### Crystals of space group P-43m that contain carbon screened for a given minimum direct gap

This search went through 8 crystals of space group P-43m that contain carbon to find one with a minimum direct gap of 0.4 eV, within 0.1 eV, with the minimum direct gap obtained for each candidate in turn from PBE calculations in GPAW 26.7.0.

For each candidate, the mean nearest-neighbour distance was available from previous calculations. These values are listed here.

| candidate | mean nearest-neighbour distance (Å) |
|---|---|
| SiC7 | 1.6354 |
| GeC7 | 1.6576 |
| SiSn3C4 | 2.0346 |
| Si3SnC4 | 1.9527 |
| HfTi3C4 | 2.0699 |
| HfSn3C4 | 2.1905 |
| Si3C5 | 1.7458 |
| Zr3HfC4 | 2.1931 |

Previous results for crystals of space group P-43m that contain carbon pointed to a smaller minimum direct gap in those with a larger mean nearest-neighbour distance, and this served as the guide for the search.

The calculation for the first candidate, HfSn3C4, gave 2.1 eV. That was too high, so a crystal with a larger mean nearest-neighbour distance came next: Zr3HfC4, whose mean nearest-neighbour distance was 2.1931 Å. It gave 0.5 eV. That result matched 0.4 eV within the tolerance, so the search stopped after two runs.